This search varies the biaxial strain in its plane for BiSbSe3 (single layer). The target is a band gap of 1.049 eV, give or take 0.020 eV. The calculations use HSE06 in VASP 6.6.1. The geometries used here were relaxed with PBE first. The runs are limited to -1.2, 0, +1.2 and +2.4 %.

First run: at 0 %, the value is 1.145 eV.

Too high so far. To find the direction, we try +1.2 %. The result is 1.046 eV. The tolerance is met, so the search ends. It took two runs in total.